For LiF (rock salt), which pressure gives a density of 3.245 g/cm³, within 0.030 g/cm³? We answer this with calculations in UPET, using PET-OMAD-S. Runs are possible at 0, 5, 10, 15 and 20 GPa and at no other settings.

A first calculation at 0 GPa yields 2.687 g/cm³. As things stand the result is too low. We know that pressure raises the density, and this points towards 5 GPa. That setting gives 2.851 g/cm³.

A straight line through the last two runs reaches the target at about 17.0 GPa. The nearest available setting is 15 GPa, which gives 3.127 g/cm³. Drawing a straight line through the last two results, we expect the target at about 19.3 GPa. The nearest setting we can use is 20 GPa. It gives 3.246 g/cm³. The value lies inside the tolerance, so the search finishes with four runs.